# Strain along [100] under uniaxial stress required for a chosen band gap in SrTiO3 (Amm2)

We looked for the strain along [100] under uniaxial stress that brings the band gap of SrTiO3 (Amm2) to 1.93 eV (tolerance 0.01 eV), calculating with PBEsol in the unnamed code. We can carry out calculations at -0.8, 0, +0.8 and +1.6 %, and at no other settings.

A first calculation at +0.8 % yields 1.89 eV. The value lies below the target, so a second point at 0 % was calculated to fix the direction. It gives 1.92 eV. Close enough to 1.93 eV, so the search is complete.